For TaC (rock salt) we are looking for the strain along [111] under uniaxial stress that gives a volume per atom of 11.32 Å³, with a tolerance of 0.01 Å³. The calculations use PBE in GPAW. The settings we can run are -2, -1, 0, +1 and +2 %, and those are the only ones available to us.

The first run is at 0 %, and it gives 11.22 Å³. The result is too low. It helps to recall that stretching a crystal usually gives it more volume. Following that, we try +2 %, which gives 11.32 Å³. That is within the tolerance of the target, so the search ends here.